Out of 14 crystals of three elements, we want the one with an effective electron mass of 0.493 mₑ, within 0.030 mₑ. Calculations use revPBE in Quantum ESPRESSO and treat one candidate at a time. The structures used here were not relaxed with the same method: they had been relaxed with PBEsol beforehand. Previous calculations have already given the band gap of all candidates, summarised below.

```
candidate  structure  band gap (eV)
BaPTe3        P2_1/c          1.000
Ga5InN6           Cm          1.363
Na2SiO3       Cmc2_1          4.266
Tl2SnSe3         P-1          0.700
Al2AsP           R3m          1.428
ZnHgS2          P3m1          0.612
Sc2SO2      P6_3/mmc          2.114
Zn2PI            R3m          1.006
TiSiO4          Cmmm          1.164
CaSO4           Cmcm          6.486
HfGeO4         P-4m2          1.182
Pb6TeSe5       P-6m2          0.893
SiGe5N8         R-3m          2.324
MgHgS2          P3m1          0.930
```

Earlier results for crystals of three elements show that those with a larger band gap mostly have a larger effective electron mass. We use this to decide which candidate to try next. For HfGeO4, the first crystal we calculate, the effective electron mass is 0.262 mₑ. As the value falls short of the target, the next candidate is chosen with a larger band gap. This is SiGe5N8 (2.324 eV), which yields 0.400 mₑ. With the value too low, the next choice is Na2SiO3, which has a larger band gap of 4.266 eV and gives 0.480 mₑ. That makes it the crystal we set out to find.